Out of 13 crystals that contain sodium, one with a Young's modulus of 44 GPa is wanted, within 6 GPa. The Young's modulus of each candidate is calculated separately, with PBE in Quantum ESPRESSO.

For each candidate, the formation energy has been calculated before. These values are collected in the table below.

<table>
<tr><th>candidate</th><th>structure</th><th>formation energy (eV/atom)</th></tr>
<tr><td>NaLiPtH4</td><td>I-4m2</td><td>-0.38</td></tr>
<tr><td>Na4H3Cl</td><td>Pm-3m</td><td>-0.54</td></tr>
<tr><td>Na2TaNbO6</td><td>Fm-3m</td><td>-2.56</td></tr>
<tr><td>NaLiMgC2O6</td><td>R3</td><td>-1.93</td></tr>
<tr><td>NaLi2C3N3O3</td><td>Cm</td><td>-1.01</td></tr>
<tr><td>CsNa3F4</td><td>Pm-3m</td><td>-2.46</td></tr>
<tr><td>KNaH2S2</td><td>Pm</td><td>-0.71</td></tr>
<tr><td>NaLiSc2F8</td><td>P2/m</td><td>-3.50</td></tr>
<tr><td>NaHF2</td><td>R-3m</td><td>-2.25</td></tr>
<tr><td>Na4SeSO8</td><td>F222</td><td>-1.56</td></tr>
<tr><td>Na2ZnGeO4</td><td>C2/m</td><td>-1.59</td></tr>
<tr><td>Na2LiAlF6</td><td>Fm-3m</td><td>-3.13</td></tr>
<tr><td>NaCuCl2</td><td>P4/mmm</td><td>-0.99</td></tr>
</table>

Among crystals that contain sodium, a higher formation energy has mostly gone together with a lower Young's modulus in earlier results, and the search uses this to choose the next candidate.

1. First, Na2ZnGeO4 is calculated, giving 156 GPa.
2. This is too high, so the next candidate has a higher formation energy: NaLiPtH4, whose formation energy is -0.38 eV/atom. It gives 28 GPa.
3. A linear estimate puts the target at a formation energy of about -0.53 eV/atom. Of the remaining crystals, Na4H3Cl comes closest with -0.54 eV/atom, and its calculation gives 40 GPa.

This is the crystal the search was looking for.